### Target elastic constant C12: a search among crystals that contain scandium

Target: an elastic constant C12 of 138.97 GPa, within 5.00 GPa, among 13 crystals that contain scandium. Candidates are calculated sequentially with PBE in CP2K. The formation energy of each candidate is known from earlier calculations and is listed below.

| candidate | formation energy (eV/atom) |
|---|---|
| ScGa2InO6 (P-3m1) | -2.16 |
| ScPd3 (Cu3Au type) | -0.87 |
| ScInO3 (R3) | -2.44 |
| ScPt (CsCl type) | -1.21 |
| ScZr3 (Cu3Au type) | 0.03 |
| KScTeS (R3m) | -1.53 |
| Sc3PbB (Pm-3m) | -0.55 |
| ScGaAsN (P3m1) | -0.89 |
| ScInO3 (R3c) | -2.50 |
| ScPS4 (I-4) | -0.81 |
| Sc3SnB (Pm-3m) | -0.62 |
| ScGaCu2O4 (P-3m1) | -1.81 |
| Sc3In2N5 (I4/mmm) | -1.05 |

For crystals that contain scandium, earlier calculations indicate that a lower elastic constant C12 mostly accompanies a higher formation energy. The candidates are ranked accordingly.

1. We begin with ScPS4, which gives 10.99 GPa.
2. The last result is short of the target, so the search moves to ScInO3 (R3c), which has a lower formation energy (-2.50 eV/atom). It returns 137.48 GPa.

As this falls within the tolerance, the search ends with this crystal after two runs.